For Si5Ge4Sn (R3m), the pressure is varied until the calculated lattice parameter c equals 49.20 Å within 0.04 Å. All runs use GFN1-xTB in tblite 0.8.0. Calculations are available only at the following settings: 0, 1, 2 and 4 GPa.

A first calculation at 0 GPa yields 49.91 Å. The value so far is too high. Since pressure usually shortens the lattice parameters, the next run uses 2 GPa, which gives 49.53 Å. Using a linear estimate from the last two runs, the target lies at about 3.7 GPa. The nearest available setting, 4 GPa, gives 49.19 Å. This is within tolerance. The setting 4 GPa, giving 49.19 Å, is therefore accepted after three runs.

For reference, the complete set of runs is tabulated below in the sequence in which they were carried out.

| pressure (GPa) | c (Å) |
|---|---|
| 0 | 49.91 |
| 2 | 49.53 |
| 4 | 49.19 |